## A crystal with a set minimum direct gap, sought among crystals that contain antimony

Among 10 crystals that contain antimony, we seek one with a minimum direct gap of 0.289 eV (within 0.050 eV). Candidates are calculated singly, with revPBE+D3(BJ) in Quantum ESPRESSO 7.5, until one meets this. The calculations use structures that had previously been relaxed with PBE+D3(BJ).

The candidates, with their known mean atomic mass, are listed in the following table.

```
candidate        mean atomic mass (u)
Sb2Se3 (Pnnm)                    96.1
BiSb3S6 (R3m)                    76.7
Bi3SbTe6 (R3m)                  151.4
Bi3SbS6 (R3m)                    94.1
BiSbS3 (R3m)                     85.4
Sb2O3 (Fdd2)                     58.3
SbSI (P2_1/m)                    93.6
AgSbH4O4 (P2/m)                  29.8
InSbSe3 (R3m)                    94.7
InSbS3 (R3m)                     66.6
```

Within crystals that contain antimony, earlier calculations suggest that a higher mean atomic mass usually comes with a smaller minimum direct gap. That tendency guides which candidate is tried next.

We start with Bi3SbTe6. Its minimum direct gap is 0.190 eV. The result is below the target. We therefore move to a lower mean atomic mass and take InSbSe3 (94.7 u), which gives 0.520 eV. That is too high, so the next candidate is a crystal with a higher mean atomic mass: Sb2Se3, whose mean atomic mass is 96.1 u. It gives 0.320 eV. This crystal meets the requirement, and the search is complete.